## Finding the biaxial strain in the (001) plane that sets the volume per atom of YScTa2O8 (C2)

This search looks for the biaxial strain in the (001) plane at which YScTa2O8 (C2) has a volume per atom of 12.065 Å³, within 0.009 Å³. Each run uses MACE-MPA-0 in MACE 0.3.16. Runs are available only at 0, +0.5, +1 and +1.5 %.

Run one is at 0 % and gives 12.002 Å³. So far the result is too low. Because stretching a crystal usually gives it more volume, the search moved to +1 %. That run gave 12.128 Å³. From a straight line through the last two runs, the target lies at about +0.50 %. At +0.5 %, the nearest setting, the result is 12.065 Å³. No further runs are needed. The tolerance is met.